## Which biaxial strain in the (001) plane gives Na4BrCl3 (Pm-3m) the band gap we want

The target is a band gap of 5.081 eV for Na4BrCl3 (Pm-3m), within 0.010 eV. I varied the biaxial strain in the (001) plane and calculated each setting with revPBE+D3(BJ) in CP2K 2026.2. The settings available to me are 0, +1.5, +3 and +4.5 %, and nothing in between.

The first run, at 0 %, gives 5.183 eV. Since the first run already used a setting at the end of the range, there was nowhere to go but back. Its value had been too high. I moved to +3 %. That run gives 4.980 eV. From the last two runs, a linear estimate gives about +1.5 %. The closest available choice is +1.5 %. The result there is 5.079 eV. That is within the tolerance, so the search stops here.